The question addressed here is which thickness of a film with (100) faces gives Ag8Au (I4/mmm) a mean nearest-neighbour distance of 2.810 Å, with a tolerance of 0.002 Å. The answer is obtained from r2SCAN calculations in the unnamed code. Calculations are available only at the following settings: 4.3, 8.6, 12.9 and 17.2 Å.

At 17.2 Å, the starting point, the calculation returns 2.856 Å.

At the extreme setting used first, the computed value is too high. The remaining settings lie on a single side, and 8.6 Å is taken next. It gives 2.826 Å.

Since the previous step moved toward the target without reaching it, the setting is advanced to 4.3 Å, where the result is 2.810 Å.

The deviation from 2.810 Å is within the tolerance. The search is therefore complete after three runs.